This record asks which of 16 crystals that contain sodium has a band gap of 5.2 eV, to within 0.2 eV. The band gap is calculated for one candidate at a time with HSE06@PBE in GPAW. Structures were taken as relaxed with r2SCAN prior to the calculations reported here.

For reference, the mean atomic mass of every candidate is given below.

```
candidate       structure  mean atomic mass (u)
NaSbS2               C2/c                  52.2
NaF             rock salt                  21.0
NaSeCN                R3m                  32.0
Na3BSeS2             C2/c                  31.8
Na3TaS4             I-43m                  47.3
NaTlCl3             Fm-3m                  66.7
NaLiNb2O6              R3                  31.2
KNaSe        half-Heusler                  47.0
Na3SbSeS3             R3m                  45.7
Na2Zn2O3           P2_1/c                  32.1
NaLiNb2Se6           Amm2                  69.0
Na2NbBiO6           Fm-3m                  44.4
Na2WO4             spinel                  42.0
Na2SnCl6            Fm-3m                  41.9
NaReO4             I4_1/a                  45.5
KNaLi6Pb2O8            P1                  35.9
```

Among crystals that contain sodium, a higher mean atomic mass has mostly gone with a smaller band gap in earlier results. The search used this as a guide.

The first candidate is KNaSe, with a band gap of 2.9 eV. As the result falls short of the target, the next candidate has a lower mean atomic mass. NaSeCN (32.0 u) yields 4.1 eV. Too low. Moving to a lower mean atomic mass, the search takes NaLiNb2O6, at 31.2 u, which returns 5.2 eV. As this is close enough to the target of 5.2 eV, no further crystals were examined.